Here is the question. At which biaxial strain in the (001) plane does the mean nearest-neighbour distance of Mg2SeS (P-4m2) reach 2.4780 Å, within 0.0009 Å? We answer it with MACE-MPA-0+D3(BJ) calculations in MACE 0.3.16. There are runs at -2, -1, 0, +1 and +2 %. Those are the only settings we can use.

The first run is at +1 %. It gives 2.4918 Å. The value came out too high. What we know is that stretching a crystal usually moves its atoms apart. So 0 % is the sensible next step. It gives 2.4870 Å. Draw a straight line through the last two runs. It hits the target at about −1.9 %. The nearest setting we can use is −2 %, and it gives 2.4777 Å. That result falls inside the tolerance. The search ends here, with three runs in total.

Here are all the runs from above, in the order they were made.

```
strain (%)  mean nearest-neighbour distance (Å)
1                                        2.4918
0                                        2.4870
−2                                       2.4777
```